The target is a minimum direct gap of 0.303 eV for TaCuS3 (Pnma), with a tolerance of 0.010 eV. The biaxial strain in the (001) plane is varied between runs, each calculated with PW91 in SIESTA 5.4.2. Structural relaxation preceded the calculations and was carried out with PBEsol. At settings other than -1.2, 0, +1.2 and +2.4 %, no runs could be done.

A first run is made at 0 %. It gives 0.415 eV. The value lies above the target. To establish the direction of change, a further run is made at +2.4 %, which yields 0.558 eV. A linear estimate from the last two results places the target near −1.9 %. The run is made at −1.2 %, the closest available setting, and yields 0.296 eV. This lies within the tolerance, and the search ends after three runs.

The runs described above are listed below in the order in which they were carried out.

| strain (%) | minimum direct gap (eV) |
|---|---|
| 0 | 0.415 |
| 2.4 | 0.558 |
| −1.2 | 0.296 |